The aim is to identify one of 15 crystals that contain germanium with an estimated Vickers hardness of 4.32 GPa, accurate to 0.10 GPa, and GFN1-xTB calculations in tblite are carried out candidate by candidate. Previous calculations have established the mean nearest-neighbour distance for each candidate, and the table that follows gathers these results.

| candidate | mean nearest-neighbour distance (Å) |
|---|---|
| SiGe (P3m1) | 2.46 |
| Ge3Sn2 (Cm) | 2.51 |
| Si2Ge3Sn3 (P3m1) | 2.54 |
| Si5Ge4Sn3 (P3m1) | 2.49 |
| Si6GeSn5 (P3m1) | 2.49 |
| SiGe5C2 (P-42m) | 2.22 |
| Si7Ge4Sn3 (Cm) | 2.45 |
| Si2Ge2Sn (R3m) | 2.49 |
| Si7GeSn2 (R3m) | 2.44 |
| Si21Ge2Sn (Cmm2) | 2.41 |
| Si5Ge2Sn2C (Cm) | 2.26 |
| SiGe3 (Cm) | 2.48 |
| Si5Ge6Sn (P3m1) | 2.47 |
| Ge5Sn2C (R3m) | 2.35 |
| SiGe7 (P3m1) | 2.49 |

The choice of candidates was guided by earlier results for crystals that contain germanium, in which a larger mean nearest-neighbour distance is mostly accompanied by a lower estimated Vickers hardness.

Si21Ge2Sn is taken as the first candidate and yields 4.83 GPa. Because the last value is too high, Si7Ge4Sn3 is chosen next for its larger mean nearest-neighbour distance of 2.45 Å, yielding 5.05 GPa. With Si7Ge4Sn3 the search moves away from the target, which indicates that the mean nearest-neighbour distance alone does not decide the outcome. Because the last value is too high, Ge3Sn2 is chosen next for its larger mean nearest-neighbour distance of 2.51 Å, yielding 3.92 GPa. Since the target is undershot, the next candidate is SiGe3, whose mean nearest-neighbour distance is smaller at 2.48 Å, and it returns 5.58 GPa. Too high a result leads next to Si5Ge4Sn3, whose mean nearest-neighbour distance of 2.49 Å is larger, and the calculation gives 4.28 GPa. As this result meets the target within the tolerance, this crystal is the one being looked for, and the search was complete after five runs.